### Solving for strain along [001] under uniaxial stress at a prescribed mean nearest-neighbour distance of Ca3CdF8 (Cmmm)

Task: find the strain along [001] under uniaxial stress at which Ca3CdF8 (Cmmm) has a mean nearest-neighbour distance of 2.3526 Å (tolerance 0.0020 Å). Method: PBE, in VASP. The admissible settings are -3, -2, -1 and 0 %, and no others.

First result, at 0 %, is 2.3851 Å.

The value so far is too high. Since stretching a crystal usually moves its atoms apart, the next setting is -1 %, on the side this indicates. It gives 2.3736 Å.

The linear estimate is about -2.8 %, and the nearest setting available is -3 %. It gives 2.3512 Å.

The result lies within the tolerance around the target 2.3526 Å. The search stops after three runs.